We want to find the share of In replaced by Al at which In4Sb3N (P-43m) has a lattice parameter a of 5.716 Å, give or take 0.020 Å. The runs use PBEsol in SIESTA. Only the following settings are available for runs: 0, 25, 75 and 100 %.

Our first setting is 0 %, which gives 6.170 Å.

With the first run at the end of the range already too high, every remaining candidate lies on one side. The workflow picks 75 % and obtains 5.819 Å.

The last two results, joined by a straight line, point to about 97 %. Running at the nearest available setting, 100 %, gives 5.704 Å.

This is within the tolerance of the target, so the search stops here.

Here is the full list of runs described above, from first to last.

```
share replaced (%)  a (Å)
0                   6.170
75                  5.819
100                 5.704
```